Which of 13 crystals that contain molybdenum has an elastic constant C11 of 442.34 GPa, within 20.00 GPa? We calculate the elastic constant C11 with MACE-MPA-0 in MACE, one candidate at a time.

We already know the volume per atom of every candidate from earlier calculations. Here they are.

| candidate | structure | volume per atom (Å³) |
|---|---|---|
| TaW2Mo3C6 | P3m1 | 10.489 |
| Al2RhMo | P4/mmm | 14.021 |
| Ba2MoPbO6 | P4/mmm | 15.986 |
| Ni6WMo | P-6m2 | 11.973 |
| NbMo3N4 | P-6m2 | 10.242 |
| Sr3VMoO7 | I4mm | 13.730 |
| InMo | CsCl type | 18.658 |
| TiRu6Mo | P-6m2 | 14.363 |
| Cs2NaMoF6 | Fm-3m | 18.727 |
| HfMo2N3 | P-3m1 | 10.788 |
| CrWMo2N4 | P3m1 | 9.677 |
| ZrTiMo4N6 | P3m1 | 10.403 |
| TiMo3N4 | R-3m | 10.258 |

We use a trend from earlier results. In crystals that contain molybdenum, the elastic constant C11 is mostly lower when the volume per atom is larger.

First candidate: TaW2Mo3C6. Result: 627.38 GPa. Too high. We move to a larger volume per atom and pick Sr3VMoO7, whose volume per atom is 13.730 Å³. This gives 211.63 GPa. From a straight line through the two most recent points, a volume per atom of about 11.931 Å³ is expected to meet the target. Among those left, Ni6WMo (11.973 Å³) is nearest, and its result is 330.13 GPa. Below the target. Next candidate: HfMo2N3, with a smaller volume per atom of 10.788 Å³. Result: 459.19 GPa. This crystal meets the target of 442.34 GPa. The search ends after four runs.